Mean nearest-neighbour distance of Mg2ZnO3 (P-3m1) as a function of biaxial strain in the (0001) plane

The question is at which biaxial strain in the (0001) plane the mean nearest-neighbour distance of Mg2ZnO3 (P-3m1) reaches 1.989 Å, within 0.003 Å. I answered it with PBEsol calculations in the unnamed plane-wave code. At the moment the only settings I can compute are -1, 0, +1 and +2 %.

I started at 0 %. That gives 2.007 Å.

Right now the value is too high. Since stretching a crystal usually moves its atoms apart, I moved to -1 %. The value there is 1.987 Å.

That is close enough to the target of 1.989 Å, and I stopped there.